**Which of the crystals that contain tellurium has the wanted effective hole mass**

The search covers 17 crystals that contain tellurium for an effective hole mass of 2.49 mₑ, within 0.02 mₑ. Each candidate is run separately with r2SCAN in VASP 6.6.1.

Earlier calculations give the band gap of each candidate:

```
candidate             band gap (eV)
Li5AgTe3 (P-62m)                0.6
Mg5TeSe4 (I-4m2)                2.5
Cd6Te3Se2S (P3m1)               0.5
Gd2TeO2 (I4/mmm)                1.4
Hg2PbTe2Se (Cm)                 0.7
Cd4Te2SeS (P-42m)               0.9
MgZnCd3Te5 (R3m)                1.4
Mg7HgTe8 (Pm)                   1.7
Cd5Te4Se (I-4m2)                1.0
MgZn2Te3 (Imm2)                 2.1
Li2SnTeO6 (R3)                  2.7
Mg6Te2Se3S (P3m1)               2.2
Mg2ZnCdHg2Te6 (Pmm2)            1.1
Cd4Te3Se (I-42m)                1.1
AlIn3Ag4Te8 (C2)                0.8
Ga6Cu2AsP3Te4 (Fmm2)            0.5
Mg2BeCd2HgTe6 (Pm)              1.5
```

For crystals that contain tellurium, earlier results suggest that the effective hole mass is mostly larger where the band gap is larger, so the choice follows the band gap. The search starts with Mg2BeCd2HgTe6, which gives 0.29 mₑ. Since the result falls short of the target, the next candidate is chosen with a larger band gap. This is Li2SnTeO6, with a band gap of 2.7 eV, and its calculation yields 2.49 mₑ. With 2.49 mₑ, Li2SnTeO6 meets the target of 2.49 mₑ after two runs.